**Minimum direct gap of crystals that contain aluminium: search for a target value**

The search looks among 12 crystals that contain aluminium for one with a minimum direct gap of 1.342 eV, within 0.100 eV. Candidates are calculated one by one with AM05 in Quantum ESPRESSO 7.5. Structures used here come from an earlier relaxation with PBE.

The candidates and their known mean atomic masses are:

```
candidate   structure  mean atomic mass (u)
GaAl3N4          P3m1                    26
ScAlO3             Cm                    24
Al2GaAs3         P3m1                    58
LuScAl2O6       P-3m1                    37
AlGa3As3P        Amm2                    61
YSc2Al3O9        Cmmm                    27
ScAlIn2O6          R3                    40
Al2GaN3          P3m1                    28
Sc2AlGa3N6         Cm                    34
AlGa5P6          P3m1                    47
Sc2AlN3          Immm                    26
Al2GaP3          P3m1                    36
```

Earlier results for crystals that contain aluminium show that those with a higher mean atomic mass mostly have a smaller minimum direct gap. This trend guided the choice of candidates.

The search starts with YSc2Al3O9, which gives 2.034 eV. Too high, so the search moves to a higher mean atomic mass. Sc2AlGa3N6, with 34 u, gives 1.872 eV. The last two results, joined by a straight line, point to a mean atomic mass of about 57 u. Al2GaAs3, at 58 u, is the closest left and gives 0.882 eV. A linear estimate from the last two results gives a mean atomic mass of about 47 u. Of the remaining candidates, AlGa5P6 (47 u) is closest. It yields 1.288 eV. This crystal satisfies the target, and no further candidates are needed.